At which biaxial strain in its plane does the ionisation energy of Sb2Te2Se (single layer) come to 5.101 eV, within 0.006 eV? We answered this with PBE calculations in CP2K. Only -0.5, 0, +0.5 and +1 % are available as settings for the runs.

The first run, at 0 %, gives 5.064 eV. The value is too low, and one run does not show which way to go. A run at +1 % gives 5.135 eV. A straight line through the last two runs reaches the target at about +0.52 %. The nearest available setting is +0.5 %, which gives 5.105 eV. The result is close enough to 5.101 eV, so no further runs were needed.